# Matching a required density within a set of crystals that contain niobium

Our goal is a crystal with a density of 3.973 g/cm³, allowing 0.200 g/cm³ either way. There are 10 crystals that contain niobium to choose from, and each calculation, done with PW91 in SIESTA, covers one of them. For every candidate the mean atomic mass is already known. Here it is:

| candidate | structure | mean atomic mass (u) |
|---|---|---|
| LiNbO3 | C2/m | 29.6 |
| Sr2NbRuO6 | P4/mmm | 46.5 |
| Ti2NbN3 | Immm | 38.4 |
| LiNbO3 | R-3 | 29.6 |
| Nb2SnC | P6_3/mmc | 79.1 |
| Sr2TiNbSe6 | P4/mmm | 79.0 |
| Nb2PtIrMo4 | Pm | 119.6 |
| NbP | WC type | 61.9 |
| HfNbO4 | Pmmn | 55.9 |
| NbNi6Mo | Pmm2 | 67.6 |

Among crystals that contain niobium, a higher mean atomic mass has mostly gone with a higher density in earlier results, which tells us where to look.

1. First up is HfNbO4, with a result of 8.418 g/cm³.
2. Since the result exceeds the target, the next candidate has a lower mean atomic mass. This is LiNbO3 (C2/m) (29.6 u), which gives 3.935 g/cm³.

This crystal meets the target, and we have found it after two runs.